Of 9 crystals that contain yttrium, one was sought with a bulk modulus of 124.79 GPa, within 2.00 GPa. The bulk modulus was calculated candidate by candidate, using SevenNet-l3i5 in SevenNet. Earlier calculations had given the volume per atom for every candidate. These values are listed below.

| candidate | structure | volume per atom (Å³) |
|---|---|---|
| LaYTa2O8 | P2 | 13.40 |
| Y4PTe3 | Pm-3m | 27.83 |
| La5YO9 | P3m1 | 16.17 |
| LuYF6 | P2/m | 14.48 |
| Y3Al4GaO12 | R3 | 10.33 |
| LaY2H6F3 | R-3m | 14.95 |
| Ba2YNbO6 | P4/mmm | 15.84 |
| YAs | rock salt | 24.88 |
| La2LuYO6 | P3m1 | 15.02 |

Among crystals that contain yttrium, a larger volume per atom had mostly gone with a lower bulk modulus in earlier results. The search was steered by this.

First candidate: LuYF6. Its bulk modulus came out as 90.39 GPa.

Result too low. Moved to a smaller volume per atom with Y3Al4GaO12 (10.33 Å³): 160.76 GPa.

Fitting a straight line to the last two results pointed to a volume per atom of about 12.45 Å³. Next was LaYTa2O8, with 13.40 Å³, the nearest available. Result: 122.93 GPa.

That matched the target of 124.79 GPa within the tolerance, and the search among crystals stopped here.